The aim is to find the biaxial strain in the (010) plane at which the density of Nb4As3P (C2) reaches 7.720 g/cm³, to within 0.010 g/cm³. Calculations with r2SCAN in VASP 6.6.1 are used for this. The choice of setting is confined to -1.6, -0.8, 0, +0.8 and +1.6 %.

At +1.6 %, the first result is 7.460 g/cm³.

+0.8 % is chosen next because the value is too low and stretching a crystal usually lowers its density. It gives 7.527 g/cm³.

A straight line through the last two runs reaches the target at about −1.50 %. The nearest available setting is −1.6 %, which gives 7.722 g/cm³.

The result is close enough to the target, and no further runs are needed.